Here we search 10 crystals of space group Amm2 for a maximum zone-centre phonon frequency without LO shift of 787 cm⁻¹ within 20 cm⁻¹. We run MACE-MPA-0 calculations in MACE 0.3.16, one candidate after the other.

From earlier calculations we already know the mean nearest-neighbour distance of every candidate. These values are collected in the following table.

| candidate | mean nearest-neighbour distance (Å) |
|---|---|
| CrW2As2C | 2.34 |
| Zr3Ta5N8 | 2.22 |
| KScRu2O6 | 2.06 |
| K2Ta2P3Cl3 | 2.66 |
| TiTaAl4 | 2.72 |
| MoTeSeO9 | 1.87 |
| Al2B2AsN3 | 1.65 |
| La4Se3S2O2 | 2.60 |
| Ti2Co5Ir | 2.51 |
| KHf2FeO6 | 2.08 |

Among crystals of space group Amm2, a larger mean nearest-neighbour distance has mostly gone with a lower maximum zone-centre phonon frequency without LO shift in earlier results. This tells us where to look first.

We begin with CrW2As2C, which gives 398 cm⁻¹. To bring the result up, we pick a crystal with a smaller mean nearest-neighbour distance, namely MoTeSeO9 at 1.87 Å. The calculation gives 810 cm⁻¹. Since we are above the target, we move to a larger mean nearest-neighbour distance. The candidate is KScRu2O6 (2.06 Å), and it gives 682 cm⁻¹. After three runs, the search ends without a match. The results so far, together with the rule that guided the search, place the wanted crystal at a mean nearest-neighbour distance between 1.87 Å and 2.06 Å, but none of the untried candidates falls in that range. The closest result was that of MoTeSeO9, at 810 cm⁻¹.